Which of the crystals of space group P-31m has the wanted formation energy

Which of 12 crystals of space group P-31m has a formation energy of -3.2346 eV/atom, within 0.1000 eV/atom? The formation energy is calculated for one candidate at a time with r2SCAN+rVV10 in the unnamed code. From earlier calculations, the mean nearest-neighbour distance of every candidate is already known:

| candidate | mean nearest-neighbour distance (Å) |
|---|---|
| Ni2Ir7 | 2.6247 |
| Ni2Rh7 | 2.6126 |
| ZrGe2O6 | 1.9123 |
| Co7Ni2 | 2.4540 |
| SrSb2O6 | 2.0525 |
| AlSnTe3 | 2.7728 |
| AlGeTe3 | 2.5911 |
| AlPbTe3 | 2.8324 |
| Ni2Cu7 | 2.4893 |
| SrTa2O6 | 2.0466 |
| SrBi2O6 | 2.1572 |
| Mo2N | 2.0641 |

For crystals of space group P-31m, earlier results give a useful rule: when the mean nearest-neighbour distance is larger, the formation energy is mostly higher too. The choice below follows this rule.

1. First, Ni2Ir7 is calculated. The result is a formation energy of 0.0566 eV/atom.
2. The value exceeds the target, so a crystal with a smaller mean nearest-neighbour distance comes next. For SrTa2O6, with 2.0466 Å, the result is -3.2915 eV/atom.

This matches the target of -3.2346 eV/atom within the tolerance, so this crystal is the one we are looking for.